At which biaxial strain in its plane does the work function of Nb2Mo2Se3S5 (single layer) reach 5.77 eV, to within 0.01 eV? Calculations with PBE in VASP can answer that. Not every setting is open to calculation. Runs can be carried out at 0, +1, +2 and +3 % only.

At 0 %, the starting point, the result is 5.74 eV. A shortfall at the very edge of the range tells us where not to look. The search therefore continues on the one remaining side with +2 %, which returns 5.81 eV. By a linear estimate from the last two runs, the target lies near +0.9 %. The run at +1 %, the nearest setting available, gives 5.77 eV. With that, the target of 5.77 eV is met within the tolerance after three runs.